The aim is to find the pressure at which ZnS (zinc blende) has a shortest interatomic distance of 2.192 Å, within 0.007 Å. The shortest interatomic distance is calculated with PBEsol in the unnamed code. Calculations are available only at -2, -1, 0, 0.9, 2.1, 4.5, 9, 15, 22.5 and 30 GPa.

At 0 GPa, the first run yields 2.319 Å. So far the value is too high. The next setting, 4.5 GPa, is chosen on the side indicated by the fact that pressure usually brings the atoms closer together, and it gives 2.280 Å.

A straight line through the two latest runs meets the target at roughly 14.65 GPa. The next run is therefore at 15 GPa, the nearest available setting, giving 2.214 Å. The target is not yet reached in this direction. At 22.5 GPa, further on, the value is 2.179 Å. No setting meets the target. The target lies between the results for the neighbouring settings 15 GPa and 22.5 GPa, but neither is within the tolerance. The closest is 22.5 GPa, with 2.179 Å. Linear interpolation between the two results reaches 2.192 Å at about 19.71 GPa.